# Finding a prescribed band gap within crystals of space group Pca2_1

We look among 11 crystals of space group Pca2_1 for one with a band gap of 3.07 eV, within 0.20 eV. The candidates are calculated one after the other with PBEsol, using GPAW 26.7.0.

The following table shows the volume per atom of the candidates, as found in earlier calculations.

```
candidate  volume per atom (Å³)
HfO2                       11.1
NaGeNO                     13.2
HfS2                       19.2
BeSiN2                      8.6
CdHgS2                     25.1
ZrSe2                      22.4
ZrS2                       19.4
LiGaS2                     20.4
ZrO2                       11.1
MnTeS                      16.9
CoAsS                      13.9
```

Within crystals of space group Pca2_1, earlier calculations suggest that a larger volume per atom usually comes with a smaller band gap. That tendency guides which candidate is tried next. Starting with ZrSe2, we obtain a band gap of 0.47 eV. The result is below the target. We therefore move to a smaller volume per atom and take CoAsS (13.9 Å³), which gives 0.82 eV. Since the value falls short of the target, the next candidate should have a smaller volume per atom. This is HfO2, at 11.1 Å³, which yields 4.33 eV. The result is above the target. We therefore move to a larger volume per atom and take NaGeNO (13.2 Å³), which gives 2.98 eV. This crystal meets the requirement, and the search is complete.